Using UPET with PET-MAD-S 1.6, we determined which pressure brings the lattice parameter a of Li2BiSbO6 (P4/m) to 5.344 Å, allowing a deviation of 0.007 Å. Runs are available at 0, 3, 6, 9 and 12 GPa and at no other settings.

At 0 GPa, the calculated value is 5.459 Å. The value obtained so far is too high. Since pressure usually shortens the lattice parameters, the next run was made at 6 GPa, which gives 5.381 Å. From the last two runs, a linear estimate puts the target at approximately 8.8 GPa. At 9 GPa, the closest available setting, the value is 5.347 Å. With the target of 5.344 Å now matched within the tolerance, the search ends after three runs.